The aim here is to find the biaxial strain in the (111) plane at which SiGe3C4 (P-43m) has a volume per atom of 12.33 Å³, to within 0.06 Å³. The runs were done with GFN1-xTB in tblite 0.8.0. Bear in mind that we can only look at -3, -1.5, 0, +1.5 and +3 %, since those are the settings for which runs can be done here.

Starting from 0 %, the first result is 12.07 Å³. The value so far is too low. Since stretching a crystal usually gives it more volume, the next setting to try is +1.5 %, which gives 12.36 Å³. That is close enough to the target of 12.33 Å³, and the search ends. An interpolation between the runs puts the point where the value equals 12.33 Å³ at about +1.34 %.